I looked for the pressure at which AlRu2Mo (Heusler) has a density of 9.634 g/cm³, within 0.020 g/cm³. The runs used revPBE in GPAW. The calculations can only be done at 0, 3, 6 and 9 GPa, so those are the values to pick from.

First I tried 0 GPa. The result was 9.338 g/cm³.

We are too low at this point. It is known that pressure raises the density. That points to 3 GPa, which gives 9.455 g/cm³.

The step helped but fell short. So I went further, to 6 GPa. That gave 9.567 g/cm³.

A straight line through the two latest results hits the target near 7.8 GPa. The nearest setting is 9 GPa, and there the result was 9.676 g/cm³.

Between 6 GPa and 9 GPa there is no other setting. The target of 9.634 g/cm³ is between their results, yet neither is within the tolerance. So I stop here. The closest is 9 GPa, at 9.676 g/cm³. Interpolating gives about 7.8 GPa.